**A search among crystals of space group I-4m2 for a given transverse speed of sound**

Which of 14 crystals of space group I-4m2 has a transverse speed of sound of 1.680 km/s, within 0.100 km/s? To find out, we calculate the transverse speed of sound for one candidate after another with PET-OMat-S in UPET 0.3.1.

Below is the volume per atom of every candidate as obtained in earlier calculations.

| candidate | volume per atom (Å³) |
|---|---|
| In2BP3 | 20.687 |
| MgZn2Se3 | 24.710 |
| Mg5TeSe4 | 28.373 |
| Ge4C | 18.513 |
| Mg2HgTe3 | 35.275 |
| Al5As2N3 | 14.733 |
| YScIn2N4 | 13.169 |
| AlGa3In4As8 | 26.603 |
| ZnCd2Te2Se | 31.857 |
| Mg2HgTe2Se | 32.533 |
| Al2InB5N8 | 8.288 |
| AlGa2In2N5 | 13.109 |
| Ga2TlP3 | 23.164 |
| TiSi2C3 | 11.442 |

Among crystals of space group I-4m2, a larger volume per atom has mostly gone together with a lower transverse speed of sound in earlier results. We use this to choose the next candidate.

1. For AlGa3In4As8, the first candidate, the calculation yields 2.423 km/s.
2. That is too high, so a crystal with a larger volume per atom is next: ZnCd2Te2Se, whose volume per atom is 31.857 Å³. It gives 1.698 km/s.

This is the crystal we were looking for, so the search ends here, after two runs.